Control of the pressure to set the lattice parameter c of AlGa3Sb4 (P3m1)

The target is a lattice parameter c of 14.070 Å ± 0.020 Å for AlGa3Sb4 (P3m1). The pressure is varied and each setting is evaluated with PBE in GPAW 26.7.0. Calculations are available only at the following settings: 0, 2, 4 and 6 GPa.

An initial run at 0 GPa gives 14.416 Å. It is known that pressure usually shortens the lattice parameters. As the value so far is too high, the search moves to 4 GPa, which gives 14.080 Å. As this is within tolerance of the target value, no further runs are needed.